A crystal is sought among 13 crystals that contain iron whose density of states near the Fermi level lies within 0.050 states/eV per atom of 0.213 states/eV per atom. The candidates are calculated in turn with AM05, run in SIESTA. Structural relaxation preceded the calculations and was done with PBE.

Known mean atomic masses of the candidates:

```
candidate                   mean atomic mass (u)
CrFeTe2 (Imm2)                             90.76
FePd (R-3m)                                81.13
FeCoNi2 (I-4m2)                            58.04
Mn2Fe2Ni3Pd (Pmmm)                         63.01
ScFeTe3 (cubic perovskite)                 96.72
TiFeB2 (Pmn2_1)                            31.33
FeCoPt2 (I-4m2)                           126.23
Fe2CoNi (P2/m)                             57.33
SrFe2PbO6 (P4/mmm)                         50.25
FeCoPd2 (I-4m2)                            81.90
CaFe2PbO6 (P4/mmm)                         45.50
LaFeTe3 (cubic perovskite)                115.51
Fe4Co (I4/mmm)                             56.46
```

Earlier results for crystals that contain iron show that those with a higher mean atomic mass mostly have a higher density of states near the Fermi level. This guides the choice of candidates. The first candidate is CrFeTe2. Its density of states near the Fermi level comes out as 0.854 states/eV per atom. The last value is too high. Choosing a lower mean atomic mass leads to CaFe2PbO6, with a mean atomic mass of 45.50 u, which gives 0.223 states/eV per atom. The search ends here after two runs: this crystal meets the target.